For AlInO3 (Imma), the biaxial strain in the (010) plane is varied until the volume per atom equals 10.100 Å³ within 0.020 Å³. All runs use PBE in GPAW 26.7.0. The available settings are limited to -2, -1, 0, +1 and +2 %.

First, 0 % is tried, giving 10.331 Å³. The value so far is too high. Since stretching a crystal usually gives it more volume, -2 % was run next. It gave 10.096 Å³.

The target is reached within the tolerance, and the search is stopped. For exactly 10.100 Å³, interpolation gives about -1.97 %.